### Finding a crystal with a given longitudinal speed of sound among crystals that contain niobium

Among 14 crystals that contain niobium, we looked for one with a longitudinal speed of sound of 5.949 km/s, allowing 0.100 km/s, and evaluated the candidates one by one with PET-OMat-S in UPET 0.3.1.

Earlier calculations provide the mean nearest-neighbour distance for the candidates, as summarised in the table.

| candidate | mean nearest-neighbour distance (Å) |
|---|---|
| HfTiNb2C4 (R3m) | 2.238 |
| Ta3NbSi2 (Fmm2) | 2.615 |
| TaNb5P6 (Amm2) | 2.550 |
| TaNbSb2 (Cm) | 2.804 |
| NbBiSe4 (Cm) | 2.642 |
| HfNb2WN2 (P4mm) | 2.183 |
| TaNbGe2BiSb (Imm2) | 2.799 |
| HfNbSi2 (R-3m) | 2.608 |
| NbAlPb2O6 (P4/mmm) | 2.108 |
| NbSi2 (P6_422) | 2.593 |
| ZrTiNbN3 (P3m1) | 2.198 |
| NbWC (P3m1) | 2.152 |
| Ti2NbCN2 (I4/mmm) | 2.131 |
| TaNbAs2 (Cm) | 2.628 |

For crystals that contain niobium, earlier results show a lower longitudinal speed of sound mostly where the mean nearest-neighbour distance is larger, so this trend guides the search.

1. For HfNb2WN2, the first candidate, the longitudinal speed of sound is 5.191 km/s.
2. This is too low, so we turned to a crystal with a smaller mean nearest-neighbour distance: NbAlPb2O6, whose mean nearest-neighbour distance is 2.108 Å, gives 5.973 km/s.

The target, 5.949 km/s, is thus matched within the tolerance, and the search ends with this crystal after two runs.